## Which biaxial strain in the (001) plane sets the density of NbVN2 (Pmm2) to a given value

For NbVN2 (Pmm2), I searched for the biaxial strain in the (001) plane that gives a density of 7.00 g/cm³ within 0.02 g/cm³, using PET-OMat-S in UPET. There are no runs outside 0, +0.75, +1.5 and +2.25 %, so intermediate settings cannot be checked.

Starting at +1.5 % gives 7.03 g/cm³. The last value is too high, and stretching a crystal usually lowers its density. The next setting is therefore +2.25 %, with a result of 6.95 g/cm³. Result: no match. The neighbouring settings +1.5 % and +2.25 % straddle 7.00 g/cm³, and neither is within the tolerance. +1.5 % is nearest, at 7.03 g/cm³, and a linear estimate between them places the target at about +1.78 %.